A value of the pressure is looked for at which the lattice parameter c of Ba3ZrTi2O9 (Pmm2) lies within 0.009 Å of 3.986 Å. The calculations are done in UPET with PET-MAD-S 1.6. Runs are restricted to a fixed set of settings, namely 0, 4, 8 and 16 GPa.

The first run is made at 0 GPa, and a value of 4.159 Å is obtained. A value that is too high has been obtained. As pressure usually shortens the lattice parameters, the next run is made at 4 GPa. This run yields 4.101 Å.

The value has moved towards the target, but not far enough. So the setting is moved further in the same direction, to 8 GPa, where 4.056 Å is obtained. By a linear estimate through the last two points, about 14.2 GPa would be needed. The run is therefore made at 16 GPa, the nearest available setting, and gives 3.986 Å. The result is close enough to the target, 3.986 Å, and no further runs are needed. In total, four runs were made.

For reference, every run made so far is given below, in order.

| pressure (GPa) | c (Å) |
|---|---|
| 0 | 4.159 |
| 4 | 4.101 |
| 8 | 4.056 |
| 16 | 3.986 |